### Selecting from crystals that contain tungsten by minimum direct gap

Among 16 crystals that contain tungsten, we looked for a minimum direct gap of 1.561 eV, within 0.030 eV. The minimum direct gap was computed with PBE+D3(BJ) in GPAW for one candidate at a time.

The candidates and their formation energy, taken from earlier calculations, are given below.

| candidate | structure | formation energy (eV/atom) |
|---|---|---|
| WS2 | P6_3/mmc | −0.965 |
| W2TeS3 | Pmc2_1 | −0.721 |
| WTeS | C2/m | −0.509 |
| W2Mo2Te5S3 | Pm | −0.445 |
| WMo2Se2S4 | Cm | −0.884 |
| WMoTe4 | P-6m2 | −0.183 |
| WMoS4 | Pmma | −0.994 |
| Cu2WS4 | I-42m | −0.465 |
| W2SeS3 | Pmm2 | −0.860 |
| WMo3S8 | P-6m2 | −1.005 |
| WMoSe4 | Pmma | −0.625 |
| WMo3Se4S4 | Pm | −0.832 |
| WSeS | R3m | −0.758 |
| W2TeSe3 | C2/m | −0.429 |
| WMoS4 | P-6m2 | −0.992 |
| W2TeSe3 | Pmc2_1 | −0.429 |

We guided the choice by a trend seen in earlier results for crystals that contain tungsten. Those with a higher formation energy mostly show a smaller minimum direct gap.

We began with WMo3Se4S4, which gives 1.155 eV. The value is too low. The next candidate, WMoS4 (Pmma), has a lower formation energy of −0.994 eV/atom and gives 1.425 eV. The result falls short of the target. WMo3S8, with its lower formation energy of −1.005 eV/atom, gives 1.562 eV. This is the crystal that was sought.